I want to find the biaxial strain in the (0001) plane at which Ni6Cu2PdSn3 (P-3m1) has a density of 9.771 g/cm³, within 0.020 g/cm³. For this, I run PET-OMat-S calculations in UPET 0.3.1. My calculations are restricted to the settings -4.5, -3, -1.5 and 0 %, so I cannot evaluate any value in between.

My first calculation is at 0 %, with a result of 9.583 g/cm³. The last run left the value too low. Given that stretching a crystal usually lowers its density, the next setting should be -3 %. With it I get 9.922 g/cm³. I estimate the target at about -1.7 % with a straight line through the previous two runs. Running at -1.5 %, the nearest setting, I obtain 9.763 g/cm³. The result lies within the tolerance. I end the search after three runs.